At which strain along [0001] under uniaxial stress does the band gap of GaAlAs2 (P3m1) come to 0.51 eV, within 0.02 eV? Calculations with WC in ABINIT answer the question. The crystal structures come from an earlier relaxation with PBEsol. For this question, the data set offers runs at 0, +1.2, +2.4 and +3.6 % and nowhere else.

We start at +3.6 % and obtain 0.46 eV. The search opens at the extreme setting, and the result falls short of the target. Settings on one side are all that is left, and the next run, at +2.4 %, yields 0.54 eV. No setting meets the target. The results at +2.4 % and +3.6 %, two neighbouring settings, bracket 0.51 eV, but neither lies within the tolerance. The closest is +2.4 %, with 0.54 eV, and a straight line between the two results reaches the target at about +2.9 %.